The goal is to find, among 11 crystals of four elements, a crystal whose volume per atom is 17.0 Å³ to within 0.6 Å³. The volume per atom was computed with r2SCAN in the unnamed plane-wave code, candidate by candidate.

Here are the candidates with their known mean atomic mass:

```
candidate	structure	mean atomic mass (u)
Ca2GaSbO6	P4/mmm	37
HgSiSnO	R3m	91
ZrAlWC	P-6m2	79
AlGaInAs3	Cc	73
Ba3Hf2TaO9	P4/mmm	73
Hf3Si4GeO16	P1	41
ScAlB2N4	P3m1	19
Ca2H3NO6	P-62m	16
BaCaMn2O6	P4/mmm	38
Mg2Zn2CdTe5	Imm2	93
CoCu2Ag3Sn6	P-3m1	102
```

The earlier results for crystals of four elements point to a trend: a higher mean atomic mass mostly goes along with a larger volume per atom. That's what guides the choice here.

1. The first calculation is for Ca2H3NO6. It gives 9.6 Å³.
2. Too low. Moving to a higher mean atomic mass, the next candidate is BaCaMn2O6 (38 u), which gives 11.2 Å³.
3. That's too low, so next is a crystal with a higher mean atomic mass: AlGaInAs3, at 73 u. It gives 24.5 Å³.
4. That's above the target. Next is Hf3Si4GeO16, whose mean atomic mass is lower at 41 u, and it gives 17.1 Å³.

This crystal fits 17.0 Å³, which means the search is over after four runs.